# Searching films that contain arsenic for a given electron affinity

Here the search is over 11 films that contain arsenic for an electron affinity of 4.09 eV, allowing 0.04 eV. The calculations are done one at a time with HSE06 in VASP 6.6.1. For the structures themselves, a relaxation with PBE was done first, and these calculations start from it.

For each candidate we already have the band gap from earlier calculations:

```json
[
  {"candidate": "Al3Ga2As5(11-20)", "crystal structure": "R3m", "film": "8.1 Å", "band gap (eV)": 1.8},
  {"candidate": "Mg2Sn2SbAs3(11-20)", "crystal structure": "–", "film": "9 Å, Sb at the surface", "band gap (eV)": 0.9},
  {"candidate": "AlGaSbAs(11-20)", "crystal structure": "P3m1", "film": "6.3 Å", "band gap (eV)": 1.2},
  {"candidate": "AlGa2SbAs2(100)", "crystal structure": "I-4m2", "film": "8.4 Å", "band gap (eV)": 1.5},
  {"candidate": "PbAs2O6(11-20)", "crystal structure": "P-31m", "film": "7.5 Å", "band gap (eV)": 4.4},
  {"candidate": "Al2InSb2As(11-20)", "crystal structure": "P3m1", "film": "4.4 Å", "band gap (eV)": 2.1},
  {"candidate": "Cd2AsCl(11-20)", "crystal structure": "P3m1", "film": "4.5 Å", "band gap (eV)": 2.5},
  {"candidate": "Li2Zn2AsP(11-20)", "crystal structure": "R3m", "film": "8.3 Å", "band gap (eV)": 1.9},
  {"candidate": "AlAs(110)", "crystal structure": "zinc blende", "film": "12.2 Å", "band gap (eV)": 1.7},
  {"candidate": "GaIn2SbAs2(11-20)", "crystal structure": "P3m1", "film": "4.4 Å", "band gap (eV)": 1.9},
  {"candidate": "AlBSbAs(11-20)", "crystal structure": "R3m", "film": "7.8 Å", "band gap (eV)": 1.3}
]
```

To choose the next candidate, it helps that for films that contain arsenic a larger band gap has mostly gone with a smaller electron affinity in earlier results.

Starting with PbAs2O6(11-20), the calculated electron affinity is 3.96 eV. Since the result is too low, I moved to a crystal with a smaller band gap, namely Cd2AsCl(11-20) (2.5 eV), which gives 3.42 eV. Cd2AsCl(11-20) does not follow the rule of thumb: its result is further from the target. So other factors besides the band gap play a role. Since the result is too low, I moved to a crystal with a smaller band gap, namely AlBSbAs(11-20) (1.3 eV), which gives 4.09 eV. So this is the one, and the search ends after three runs.